Here the question is which of 10 crystals that contain sodium gives a density of 2.50 g/cm³. A deviation of 0.10 g/cm³ is allowed. The density is calculated candidate by candidate, using LDA in GPAW 26.7.0.

The table lists the mean atomic mass of each candidate. These values are already known.

| candidate | structure | mean atomic mass (u) |
|---|---|---|
| RbNaPb2F6 | P4/mmm | 64 |
| NaGe2 | CdI2 type | 56 |
| Na2Sb2Te3Se | Pm | 94 |
| Na2Se | antifluorite | 42 |
| NaTaS2O | P4/mmm | 57 |
| Na3P | P6_3/mmc | 25 |
| Na3Sb | P6_3/mmc | 48 |
| NaInO2 | R-3m | 42 |
| NaCuS | P4/nmm | 40 |
| Na3As | P6_3/mmc | 36 |

Earlier results cover crystals that contain sodium. In them, the density is mostly higher where the mean atomic mass is higher. This helps decide which candidate to try.

First comes Na2Sb2Te3Se. Its result is 5.51 g/cm³. That is too high. So the next crystal should have a lower mean atomic mass. The choice is NaGe2, with a mean atomic mass of 56 u. It gives 4.18 g/cm³. Too high. The next candidate needs a lower mean atomic mass. That is NaCuS, at 40 u. Its result is 4.20 g/cm³. The result for NaCuS moved away from the target. This goes against the rule of thumb. So the mean atomic mass is not all that counts. The search goes on. With the result above the target, we turned to Na3P, whose mean atomic mass of 25 u is lower. It yielded 1.90 g/cm³. A linear estimate points to a mean atomic mass of roughly 29 u. Of the remaining crystals, Na3As is closest, with 36 u. The calculation gives 2.56 g/cm³. This crystal meets the target of 2.50 g/cm³. The search is complete.